We have 11 crystals of space group Cm and want the one whose volume per atom is 10.3 Å³, give or take 0.5 Å³. Each candidate is calculated separately with PBEsol in VASP. For each candidate the mean atomic mass is already available:

| candidate | mean atomic mass (u) |
|---|---|
| KLiMoO4 | 29 |
| Mg2Al3InO8 | 27 |
| TaNbW2As8 | 103 |
| GaIn4Sb3P2 | 96 |
| Si14GeSn | 37 |
| Al3Ga3Bi2N4 | 64 |
| Ba3Pd6Sb2AsP3 | 97 |
| GaAlN2 | 31 |
| Ti2CuW2 | 105 |
| HfCrCN | 64 |
| MgZn2Be2O5 | 25 |

A rule of thumb from earlier work on crystals of space group Cm: where the mean atomic mass is higher, the volume per atom is mostly larger. This guides the choice here.

1. The first candidate is GaIn4Sb3P2, and its volume per atom comes out at 29.4 Å³.
2. We are above the target, so I chose MgZn2Be2O5, which has a lower mean atomic mass (25 u). The calculation gives 9.6 Å³.
3. The result is below the target, so I moved to a crystal with a higher mean atomic mass, namely KLiMoO4 (29 u). That gives 16.8 Å³.
4. Too high. A lower mean atomic mass should help, so Mg2Al3InO8 is next, with a mean atomic mass of 27 u, and it gives 10.5 Å³.

So this crystal is the one, found after four runs.